We look for the pressure that brings the minimum direct gap of PbTiO3 (cubic perovskite) to 1.62 eV (tolerance 0.01 eV), using PBE in VASP 6.6.1. Runs are possible only at 0, 4, 8 and 16 GPa.

At 0 GPa, the first result is 1.65 eV. The first run uses the setting at one end of the range and gives a value that is too high. Only settings on one side remain, so 8 GPa comes next. It gives 1.59 eV. A linear estimate places the target at about 4.0 GPa. Since 4 GPa is the nearest available setting, the next run uses it and gives 1.62 eV. This meets the target of 1.62 eV within the tolerance, and the search stops.